The question is which of 12 crystals of space group C222 has a transverse speed of sound within 0.080 km/s of 1.202 km/s. Calculations with PET-OMat-S in UPET are made for one candidate after another. The following table lists the mean atomic mass, which is known for every candidate.

```
candidate,mean atomic mass (u)
HfTiNb2Ge8,83
CuAuSn8,121
TiVW2N2,82
ZrHfTi2Si8,49
NbW2Si6,70
NbMo2Ge6,80
HfTa2VO8,60
TaNb3Si8,57
TaNb2Ge6,89
Ti2VMoSi8,39
ZrTiNb2Si8,46
TaW2Ge6,109
```

The choice of candidates rests on earlier results for crystals of space group C222. In these, the transverse speed of sound is mostly lower where the mean atomic mass is higher. The first candidate is NbW2Si6. Its transverse speed of sound comes out as 4.017 km/s. The result is above the target. The next candidate, CuAuSn8, has a higher mean atomic mass of 121 u and gives 1.167 km/s. The result meets the target of 1.202 km/s within the tolerance. This crystal is the one sought, and the search ends after two runs.